At which biaxial strain in the (0001) plane does the mean nearest-neighbour distance of Ga3InTeSe3 (P3m1) come to 2.5447 Å, within 0.0007 Å? This was answered with PBE+D3(BJ) calculations in VASP. Runs were possible only at -2.4, -1.6, -0.8 and 0 %.

A first calculation at 0 % returned 2.5547 Å.

The last value came out too high. As stretching a crystal usually moves its atoms apart, the appropriate side was clear, and -1.6 % produced 2.5450 Å.

This was within the tolerance, and the search for 2.5447 Å ended after two runs.